The target is an elastic constant C44 of 89.7 GPa for Mg2FeH6 (Fm-3m), within 3.0 GPa. To find the pressure that gives it, runs with PBEsol in Quantum ESPRESSO 7.5 were made. Calculations can only be run at 0, 5, 10 and 20 GPa.

The first run, at 0 GPa, gives 63.1 GPa. Because the opening run already used the outermost setting and came out too low, the search could move in one direction only. The next run used 10 GPa, with the result 82.9 GPa.

The last step went the right way but not far enough, so the next run is at 20 GPa, further on. It gives 99.5 GPa. Here no available setting meets the tolerance. The target of 89.7 GPa falls between the results for the adjacent settings 10 GPa and 20 GPa. The closest result is 82.9 GPa, from 10 GPa. On a straight line between the two, the target would lie at about 14.1 GPa.